Target: formation energy of -2.0381 eV/atom, tolerance 0.1000 eV/atom. Candidates: 16 crystals that contain tungsten. Method: PBEsol. Program: VASP 6.6.1. Calculations are made one candidate at a time.

The candidates and their mean nearest-neighbour distance, as obtained in earlier calculations:

```
candidate  structure  mean nearest-neighbour distance (Å)
WMo2O9         P-3m1                                 1.90
Ta4Cr3WN8      P-6m2                                 2.12
GaW3           Pm-3n                                 2.55
Ta3V2WC6         P-6                                 2.08
SrCaW2O8         I-4                                 1.91
W3C             Pnma                                 2.17
NbWSi4          Cmmm                                 2.64
NbW2Mo3         C2/m                                 2.73
Ta2WMoN4        P3m1                                 2.17
Ir2RuWO8        Cmm2                                 1.95
LaAgW2O8        C2/m                                 1.93
CrWS6         P4/nmm                                 2.16
WMoSi           P3m1                                 2.62
TiW2       CdI2 type                                 2.71
TaRuW2         F-43m                                 2.73
Ti3W3Sb2         R32                                 2.61
```

Earlier results for crystals that contain tungsten show that those with a larger mean nearest-neighbour distance mostly have a higher formation energy. This guides the choice of candidates.

For TaRuW2, the first crystal calculated, the formation energy comes out as -0.0334 eV/atom. Above target. Selecting a smaller mean nearest-neighbour distance: Ta3V2WC6, mean nearest-neighbour distance 2.08 Å, result -0.0187 eV/atom. The value for Ta3V2WC6 deviates from the trend expected from its mean nearest-neighbour distance. Factors other than mean nearest-neighbour distance evidently contribute. The search goes on. To lower the result, WMo2O9 is chosen, whose mean nearest-neighbour distance is smaller (1.90 Å). Its value is -2.0265 eV/atom. The search is complete: the crystal sought has been identified after three runs.